Goal: an elastic constant C12 of 27.09 GPa ± 4.00 GPa among 8 crystals that contain oxygen. Candidates are calculated one by one (optB86b-vdW, VASP). Earlier calculations give the volume per atom of each candidate:

| candidate | structure | volume per atom (Å³) |
|---|---|---|
| Ca3SnO | Pm-3m | 22.0 |
| ZnO | rock salt | 10.0 |
| Sr3SnO | Pm-3m | 26.9 |
| ZnO | wurtzite | 12.1 |
| MgO | wurtzite | 11.9 |
| BaSnO3 | cubic perovskite | 14.3 |
| MgO | rock salt | 9.4 |
| CoO | rock salt | 9.2 |

In earlier results for crystals that contain oxygen, volumes per atom and elastic constants C12 mostly move in opposite directions, a larger volume per atom going with a lower elastic constant C12. This guides the choice.

1. For MgO (wurtzite), tried first, the elastic constant C12 comes out at 101.32 GPa.
2. Above the target, so a larger volume per atom is needed: Ca3SnO, at 22.0 Å³, gives 29.70 GPa.

The result meets 27.09 GPa within the tolerance, and this crystal is the one looked for.